Screening crystals that contain gallium for a given formation energy

The aim is to find, among 12 crystals that contain gallium, a crystal with a formation energy of −0.5354 eV/atom, to within 0.0300 eV/atom. Each candidate is calculated in turn with AM05 in Quantum ESPRESSO.

For each candidate, the volume per atom is already known from earlier calculations:

```
candidate	volume per atom (Å³)
YGaN2 (P4/mmm)	12.5
GaInSbAs (R3m)	28.5
YGaN2 (P-4m2)	14.5
Ga2PN (P3m1)	15.6
GaInBP3 (P3m1)	18.9
AlGaIn2Sb3As (Amm2)	30.1
AlGaIn2AsP3 (Amm2)	23.4
GaInBiAs (R3m)	30.1
ZnGa3 (Cu3Au type)	16.5
AlGaInSb3 (P3m1)	30.9
Ga4SbAsP2 (P-42m)	22.8
TiGaFeCo (F-43m)	11.7
```

I rely on a trend from earlier results for crystals that contain gallium: those whose volume per atom is larger mostly have a formation energy that is higher.

The first candidate is ZnGa3, and its formation energy comes out as 0.0314 eV/atom. That is too high, so I turn to a crystal with a smaller volume per atom: TiGaFeCo, at 11.7 Å³. It gives −0.5288 eV/atom. This crystal meets the target, which ends the search after two runs.